Which of 12 crystals that contain aluminium reaches a Young's modulus of 51 GPa, within 4 GPa? Each candidate is calculated in turn with PET-OMat-S in UPET 0.3.1. For each candidate the volume per atom is known from earlier calculations and appears in the following table.

| candidate | structure | volume per atom (Å³) |
|---|---|---|
| MnAl2Ag | P4/mmm | 14.820 |
| AlFeCoNi | P4mm | 11.774 |
| AlInAs2 | P-4m2 | 26.371 |
| LuAl2 | cubic Laves | 19.427 |
| AlGa3In2P6 | Pm | 22.622 |
| AlGa8InAs10 | P-4 | 24.334 |
| ScAlP2 | P3m1 | 23.508 |
| Al4Ni4CuIr | Cm | 12.315 |
| Al3CoNi | R3m | 13.612 |
| Al3Ga3Sb4As2 | Pc | 27.962 |
| Ti2Al3Co3 | P-4m2 | 13.349 |
| La6AlSn | P4/mmm | 31.505 |

For crystals that contain aluminium, earlier results show that a larger volume per atom mostly goes with a lower Young's modulus, and this guides the choice. The calculation for AlFeCoNi, taken first, yields 155 GPa. Too high. Moving to a larger volume per atom, the next candidate is Al3Ga3Sb4As2 (27.962 Å³), which gives 76 GPa. Since the result lies above the target, the next candidate should have a larger volume per atom. The choice is La6AlSn (31.505 Å³), giving 50 GPa. The result meets the target of 51 GPa within the tolerance, so this is the crystal sought.